**Finding the biaxial strain in the (001) plane at which MoCl3 (C2/m) has a desired band gap**

This study addressed the biaxial strain in the (001) plane required for a band gap of 2.636 eV in MoCl3 (C2/m), within 0.002 eV. The band gap was calculated with HSE06@PBE using GPAW. The geometries were taken from an earlier relaxation with rVV10. Only the settings -3.6, -2.4, -1.2 and 0 % were available for the calculations.

The starting point was -3.6 %, with a result of 2.630 eV. With the first result too low at an end of the available range, all remaining candidates lay on a single side. -1.2 % was tried next and gave 2.673 eV.

Because the target lay between the results at -3.6 % and -1.2 %, the search continued at -2.4 %, which gave 2.636 eV. With this value within the tolerance, the search ended.